# Finding the biaxial strain in the (001) plane that gives PbTiO3 (P4mm) a target strain normal to the plane

The task was to determine at which biaxial strain in the (001) plane PbTiO3 (P4mm) has a strain normal to the plane of 1.957 % to within 0.400 %. I answered it with PET-OMat-S runs in UPET 0.3.1. I can only run calculations at the following settings: -2, -1, +1 and +2 %.

At +2 %, the first result was -5.002 %. At this point the result is too low. I know that a crystal that is stretched in a plane usually gets thinner across it, so the next setting to try is -1 %. It gave 1.979 %. The result lies within the tolerance of the target, so no further runs are needed.